## Searching among crystals that contain titanium for a prescribed density of states near the Fermi level

There are 10 crystals that contain titanium to choose from, and the aim is a density of states near the Fermi level of 1.673 states/eV per atom, within 0.030 states/eV per atom. Each candidate's density of states near the Fermi level is computed separately at the PBE level in GPAW.

The table below lists the mean nearest-neighbour distance of each candidate, taken from calculations carried out previously.

```
candidate   structure  mean nearest-neighbour distance (Å)
KTiPBr2         P-6m2                               2.6621
TiNbAl4          F222                               2.7517
TiNbAl2Pt4     P4/mmm                               2.7457
Ti3Nb          I4/mmm                               2.8150
Ti2BrN           Pmm2                               2.2991
Ti3TaC4         Pm-3m                               2.1885
TiTaGe2          R-3m                               2.6009
HfTi2CN2         P3m1                               2.1736
TiP          P6_3/mmc                               2.4673
TiNbAl2Cu4     P4/mmm                               2.6140
```

Among crystals that contain titanium, a larger mean nearest-neighbour distance has generally gone together with a higher density of states near the Fermi level in earlier results. The search makes use of this.

We begin with TiTaGe2, which gives 0.616 states/eV per atom. As the result falls short of the target, the next candidate should have a larger mean nearest-neighbour distance. Ti3Nb, with 2.8150 Å, yields 1.671 states/eV per atom. The target of 1.673 states/eV per atom is matched to within the tolerance, and the search among the crystals stops here.